This section shows how to search a set of 9 crystals of space group P4_2/mnm for an elastic constant C33 of 384 GPa, within 8 GPa. The elastic constant C33 of each candidate is calculated in turn with PBEsol in the unnamed plane-wave code.

For each candidate, the formation energy is known from earlier calculations and is shown below.

```
candidate  formation energy (eV/atom)
ZnO                            -1.437
MgSb2O6                        -1.810
ZrO2                           -3.449
LuPd4P2                        -0.839
LuCo4P2                        -0.855
MgCu4P2                        -0.260
NbNi4P2                        -0.725
MgBi2O6                        -1.309
LuPt4P2                        -0.793
```

It helps to know a trend seen in earlier results for crystals of space group P4_2/mnm: a higher formation energy usually comes with a lower elastic constant C33. We rely on this trend when picking candidates.

We begin with LuPd4P2. Its elastic constant C33 comes out as 191 GPa. The result lies below the target. We therefore turn to ZrO2, which has a lower formation energy of -3.449 eV/atom, and obtain 460 GPa. The result exceeds the target. Following the rule of thumb, we move to a higher formation energy and calculate MgSb2O6, whose formation energy is -1.810 eV/atom. The result is 379 GPa. This is the crystal we were looking for, and the search ends here after three runs.